We set out to find which share of Ti replaced by Zr gives TiOs (CsCl type) a lattice parameter a of 4.59 Å, within 0.01 Å, by calculating with PET-OMAD-S in UPET. Any answer has to come from a short list, since runs are available at 0, 33.3, 66.7 and 100 % and nowhere in between.

At 0 %, the starting point, the result is 4.33 Å.
The search began at an extreme setting, and the result came out too low. That leaves settings on one side only. Trying 66.7 % next gives 4.51 Å.
On a straight line through the last two points, the target falls at about 96 %. The closest setting we can use is 100 %, and it yields 4.59 Å.
This falls within the tolerance of the target, and the search ends after three runs.